The question is at which share of Te replaced by Se the volume per atom of MgCdTe2 (I-42d) reaches 33.336 Å³, within 0.400 Å³. This is answered by calculations with PBE+D3 in CP2K. Apart from 0, 25, 50 and 100 %, no settings are accessible to the runs.

The initial run was done at 25 % and yields 32.552 Å³. This is too low, and from one run the direction to go is not known, so a second run is made at 50 %. It gives 30.877 Å³. Since the last step went the wrong way, 0 % was used next and gives 34.308 Å³. No setting was found that meets the tolerance. The target of 33.336 Å³ lies between the results for the neighbouring settings 0 % and 25 %, but neither result falls within tolerance. The closest is 25 %, with 32.552 Å³. A straight line between the two results reaches the target at about 14 %.